I searched 13 crystals of space group Cmm2 for a band gap of 0.61 eV, allowing 0.06 eV either way, calculating one candidate at a time with SCAN in VASP. Earlier calculations give the formation energy for all candidates. I list them below.

| candidate | formation energy (eV/atom) |
|---|---|
| Si5Ge3 | 0.02 |
| Ta2MoO8 | -2.72 |
| WMoO6 | -2.19 |
| Si5C3 | 0.50 |
| Ta2WMoSi8 | -0.35 |
| Al2Ga2SbAs3 | -0.38 |
| Si5Sn2Pb | 0.23 |
| V2MoO8 | -2.32 |
| TaAu3Te2S2 | -0.38 |
| Nb2MoO8 | -2.52 |
| Hf2WMoSi8 | -0.29 |
| Si5GeSn2 | 0.13 |
| Si5Sn2C | 0.38 |

Earlier results show that, among crystals of space group Cmm2, a higher formation energy mostly goes with a smaller band gap. This guided which candidate I tried next.

First I calculated TaAu3Te2S2 and got 0.81 eV. That is too high, so I moved to a crystal with a higher formation energy: Si5Ge3, at 0.02 eV/atom. It gave 0.58 eV. The value is close enough to 0.61 eV, so this crystal is the one I wanted, found after two runs.